This search goes through 13 crystals that contain bromine looking for a density of states near the Fermi level of 0.892 states/eV per atom, within 0.030 states/eV per atom. We run PBEsol in CP2K on one candidate at a time.

The table below collects the volume per atom of each candidate, taken from earlier calculations.

```
candidate,volume per atom (Å³)
PdSnBr6 (R-3),28.54
Cu2PBr (R3m),19.33
TlHgBr3 (cubic perovskite),33.22
Ni2SbBr (P-6m2),17.48
KHgBr3 (cubic perovskite),33.97
Ni2PBr (P-6m2),14.86
RbHgBr3 (cubic perovskite),34.26
Fe2PBr (R3m),17.70
Ni2BrN (P-6m2),12.19
Bi2Sb2P3Br3 (Cm),29.66
TaCu2BrN2 (P-6m2),12.92
Ni2AsBr (P-6m2),15.98
NaHgBr3 (cubic perovskite),33.45
```

We lean on earlier results for crystals that contain bromine, in which a larger volume per atom mostly goes together with a lower density of states near the Fermi level. The search opens with Bi2Sb2P3Br3. Its density of states near the Fermi level is 0.319 states/eV per atom. The value is too low, so we went for Ni2PBr, which has a smaller volume per atom of 14.86 Å³. It gives 0.891 states/eV per atom. That matches the target of 0.892 states/eV per atom, so this crystal is our answer and the search is done.